**Searching crystals of space group P3m1 that contain sulfur for a target band gap**

This search asks which of 8 crystals of space group P3m1 that contain sulfur has a band gap of 0.55 eV to within 0.04 eV. Candidates are calculated one by one with LDA, using GPAW 26.7.0. All calculations start from structures relaxed with r2SCAN.

For guidance, the table below gives the known mean atomic mass of each candidate.

| candidate | mean atomic mass (u) |
|---|---|
| Be3Cd3SeS5 | 50 |
| Zn3HgTe2S2 | 90 |
| Zn4Te2SeS | 78 |
| Zn6Te3Se2S | 80 |
| Hg4Te2SeS | 146 |
| Be2CdHgS4 | 57 |
| Mg3HgSe2S2 | 62 |
| Hg6TeSeS4 | 128 |

For crystals of space group P3m1 that contain sulfur, earlier results suggest that as the mean atomic mass rises, the band gap tends to fall. That helps in choosing which candidate to try.

First we calculate Mg3HgSe2S2 and obtain 1.03 eV.

Too high, so we pick a higher mean atomic mass. For Zn3HgTe2S2, with 90 u, we get 0.00 eV.

Linear estimation from the last two results points to a mean atomic mass of about 75 u. Next is Zn4Te2SeS, closest at 78 u, giving 0.17 eV.

The search ends here without a match. Going by the results so far and the rule that guided the search, the crystal we want should have a mean atomic mass between 62 u and 78 u, but none of the candidates we have not yet tried falls in that range. The closest result was that of Zn4Te2SeS, at 0.17 eV.